The question is at which biaxial strain in the (110) plane the band gap of SiO2 (rutile) reaches 7.5 eV, within 0.1 eV. I answered it with G0W0@PBE calculations in VASP 6.6.1. These runs start from structures that had already been relaxed with PBEsol. Only 0, +1, +2 and +3 % are available as settings for the runs.

The first run is at 0 % and gives 8.2 eV.

The opening run was at the limit of the settings and gave too high a value. All other settings are therefore on the same side, and +2 % came next. It returned 7.4 eV.

That result is within the tolerance of the target, which ends the search.